# Determination of the pressure that sets the lattice parameter b of AlGa3O6 (Cm)

The aim is to find the pressure at which AlGa3O6 (Cm) has a lattice parameter b of 3.053 Å, within 0.002 Å. The lattice parameter b is calculated with PBE in CP2K 2026.2. The available settings are restricted to 0, 2, 4 and 8 GPa.

Run 1 is made at 0 GPa. Result: 3.064 Å.
The current value is too high. Since pressure usually shortens the lattice parameters, the next run moves to 2 GPa, which gives 3.053 Å.
The value is within the tolerance. The search ends.